This search aims to find the biaxial strain in the (0001) plane at which Si (P6_3/mmc) attains an elastic constant C33 of 206 GPa, to within 1 GPa, using PBEsol calculations in Quantum ESPRESSO. Because the runs could be performed only at 0, +1, +2 and +3 %, the search for the wanted value is restricted to these settings.

The first run, at 0 %, gives 212 GPa. With the first run at a limit of the range and its value too high, the search could move in one direction only. It turned next to +1 %, and the result was 205 GPa. The value is therefore acceptable, and the search concludes after two runs in total.